Which of the films that contain oxygen has the wanted surface energy

Candidates: 9 films that contain oxygen. Wanted: a surface energy of 0.94 J/m², tolerance 0.04 J/m². The surface energy is computed candidate by candidate with PBE in GPAW. Earlier calculations give the mean nearest-neighbour distance for every candidate. These values are listed here.

```
candidate      crystal structure    film  mean nearest-neighbour distance (Å)
CeO2(111)               fluorite   6.3 Å                                 2.32
YNbO4(001)                  P2/c   5.3 Å                                 1.92
HfSiO4(010)                 Cmmm   6.6 Å                                 1.85
MgO(0001)               P6_3/mmc   6.3 Å                                 2.03
SiO2(110)                 C222_1  13.2 Å                                 1.60
Ag2O3(010)                  Fdd2   6.5 Å                                 1.98
Sc2O3(10-11)                R-3c   8.9 Å                                 2.00
InCuO2(10-10)               R-3m   3.9 Å                                 1.88
ZrSiO4(001)               I4_1/a  10.6 Å                                 1.75
```

Guide for this search: among films that contain oxygen, those with a larger mean nearest-neighbour distance mostly have a lower surface energy. This comes from earlier results. MgO(0001) is calculated first. It gives 0.78 J/m². The value is too low, so the search moves to a smaller mean nearest-neighbour distance. YNbO4(001) has 1.92 Å, and its result is 0.74 J/m². The result for YNbO4(001) moved away from the target, against the rule of thumb. The mean nearest-neighbour distance is not all that counts. The search goes on. Since the result is too low, HfSiO4(010) comes next. Its mean nearest-neighbour distance of 1.85 Å is smaller. The calculation gives 0.92 J/m². The target was 0.94 J/m². This crystal meets it. No further candidates are needed.